In this exercise we ask at which pressure the mean nearest-neighbour distance of BaSnO3 (R-3) reaches 2.1838 Å, within 0.0040 Å. We answer it with PET-OMat-S calculations in UPET. Only the settings 0, 5, 10 and 20 GPa are open to us, so we work with these.

As a starting point we take 0 GPa, which gives 2.2082 Å. So far the result is too high. Here it helps that pressure usually brings the atoms closer together. Following that, we move to 10 GPa, which gives 2.1633 Å. A straight line through the last two runs reaches the target at about 5.4 GPa. The nearest available setting is 5 GPa, and it gives 2.1828 Å. That is close enough. The setting 5 GPa gives 2.1828 Å, and the target of 2.1838 Å is met after three runs.